Among 12 films that contain nitrogen, the aim was to find one with an ionisation energy of 5.849 eV within 0.080 eV. The ionisation energy was calculated for one candidate at a time with LDA in CP2K. Before the properties were calculated, each structure had been relaxed at the PBEsol level.

Earlier calculations had given the band gap of every candidate. These values are collected in the following table.

```
candidate,crystal structure,film,band gap (eV)
Ga3AlN4(010),Cm,7.9 Å,1.9
AlBSbN(11-20),R3m,6.8 Å,0.3
HgSnN2(11-20),P3m1,7.1 Å,0.2
B4PN3(010),Cm,4.1 Å,1.5
Sc3AlInN5(110),I4mm,4.4 Å,0.7
MgGeN2(11-20),R3m,6.4 Å,1.0
GaAlN2(11-20),P3m1,9.4 Å,2.3
MgSiN2(010),Pna2_1,6.5 Å,2.7
AlN(11-20),wurtzite,7.8 Å,2.8
Sc2Al3InN6(10-10),P31m,9.8 Å,2.1
Y2Sc2InN5(010),Immm,9.3 Å,0.6
GaInAsN(11-20),P3m1,5.6 Å,0.4
```

Earlier results for films that contain nitrogen showed that those with a larger band gap mostly had a higher ionisation energy. This guided the choice of candidates.

The initial candidate, Sc2Al3InN6(10-10), gave an ionisation energy of 4.593 eV.

The next candidate, AlN(11-20), was chosen for its larger band gap of 2.8 eV, because the previous value was too low. It gave 5.898 eV.

This crystal was therefore the one sought, and the search ended.